Target: a minimum direct gap of 1.05 eV for ZnHg3Te2Se2 (Cm), to within 0.04 eV, by varying the thickness of a film with (010) faces. Calculations were done with r2SCAN+rVV10 in the unnamed code. All structures were relaxed with PBEsol before these calculations. We can carry out calculations at 4.4, 6.6, 8.7 and 10.9 Å, and at no other settings.

We started at 4.4 Å, which gives 1.69 eV.

Starting from an extreme setting gave a value above the target. That leaves only the settings on one side, and 6.6 Å comes next, at 1.17 eV.

The result moved towards the target without reaching it. Going further, to 8.7 Å, gives 1.05 eV.

This is close enough to 1.05 eV, and the search ends after three runs.